# Finding a crystal with a given net spin moment per atom among films with (010) faces

The search ran over 10 films with (010) faces, looking for a net spin moment per atom of 0.42 μB within 0.05 μB. Candidates were calculated one after another with LDA in SIESTA. The structures we used had already been relaxed with PBEsol, a different method from the one used here.

Here is the density of states near the Fermi level for each candidate, as known from earlier calculations.

```
candidate        crystal structure                    film  DOS within 0.2 eV of the Fermi level (states/eV per atom)
CrCo2Pd3O6(010)               C2/m                  12.8 Å                                                       0.54
FeCo(010)                     Cmme                   7.9 Å                                                       1.24
Li2VMoO4(010)                 C2/m                   4.1 Å                                                       0.34
FeTe2(010)                       –  9 Å, Te at the surface                                                       1.03
Co3PdPt2O6(010)               C2/m                   8.4 Å                                                       0.62
MnCoSi(010)                   Pnma                   5.4 Å                                                       0.81
TiTaAl3Co(010)                Amm2                   3.8 Å                                                       0.78
Zr2VN3(010)                   Immm                   4.5 Å                                                       0.66
TaCrN2(010)                     Cm                   6.2 Å                                                       0.58
NbMnP(010)                    Pnma                   7.1 Å                                                       0.95
```

Among films with (010) faces, earlier results showed a higher density of states near the Fermi level mostly going with a larger net spin moment per atom, and that guided which candidate we picked.

We picked FeCo(010) to start with, and it came out at 2.13 μB.

That was too high, so the next crystal had a lower density of states near the Fermi level. It was TaCrN2(010), with 0.58 states/eV per atom, and it gave 0.16 μB.

We drew a straight line through the last two points, which hit the target at a density of states near the Fermi level of about 0.67 states/eV per atom. The closest remaining candidate was Zr2VN3(010) (0.66 states/eV per atom), and it came out at 0.10 μB.

This time the rule of thumb failed. Zr2VN3(010) took us further from the target, so the density of states near the Fermi level was not all that counted. We kept going. Since the result was below the target, we moved to a higher density of states near the Fermi level and took TiTaAl3Co(010) (0.78 states/eV per atom), which gave 0.00 μB.

For TiTaAl3Co(010) the value went the wrong way, which showed that density of states near the Fermi level did not tell the whole story. The search continued. With the result below the target, we chose NbMnP(010), which had a higher density of states near the Fermi level at 0.95 states/eV per atom, and got 0.41 μB.

That matched 0.42 μB, which made this the crystal we had been after.